Search among crystals that contain zinc for a target minimum direct gap

This search runs through 13 crystals that contain zinc one at a time, calculating the minimum direct gap with r2SCAN in VASP, until one gives 5.484 eV within 0.200 eV. Candidates, with their mean atomic mass as already known:

| candidate | structure | mean atomic mass (u) |
|---|---|---|
| ZnBe2Cl6 | C222 | 32.90 |
| Zn6Te5O | P31m | 87.19 |
| Zn2CdTe3 | Cmc2_1 | 104.33 |
| ZnGe2O5 | P-1 | 36.33 |
| MgZn3Te4 | Amm2 | 91.36 |
| BaSrZnP2 | Cmc2_1 | 70.46 |
| ZnO | R3m | 40.69 |
| MgZn3O4 | Pm | 35.56 |
| Mg3ZnS4 | P4/mmm | 33.32 |
| Zn2SnO4 | Imma | 44.78 |
| LiZnF3 | Pnma | 25.86 |
| Zn6Te4SeS | C222 | 84.48 |
| Zn2SnF6 | P-62m | 40.38 |

Earlier results for crystals that contain zinc show that those with a higher mean atomic mass mostly have a smaller minimum direct gap. This guides the choice of candidates.

The search starts with MgZn3O4, which gives 1.626 eV. Below target, so the next candidate is ZnBe2Cl6, with a lower mean atomic mass of 32.90 u. It gives 5.517 eV. This matches 5.484 eV within the tolerance. The search ends here.